**Step by step: choosing the biaxial strain in the (001) plane for a wanted band gap in BaSrZr2O6 (P4/mmm)**

Here we want to know what biaxial strain in the (001) plane brings the band gap of BaSrZr2O6 (P4/mmm) to 3.10 eV, within a tolerance of 0.01 eV. Each step is a calculation with PBE using SIESTA. These calculations start from structures that had already been relaxed with PBEsol. You cannot pick any value you like here. Runs are possible at 0, +1.2, +2.4 and +3.6 %, and at no other settings.

The first calculation, at 0 %, gives 3.19 eV. The first run already used a setting at the end of the range, and its value came out too high. That leaves only the settings on one side of it, so the next run uses +2.4 %. It gives 3.00 eV. Next, we draw a straight line through the last two points. It meets the target near +1.1 %, so we run at +1.2 %, the closest setting, and get 3.09 eV. Here the result matches the target of 3.10 eV within the tolerance, and the search ends.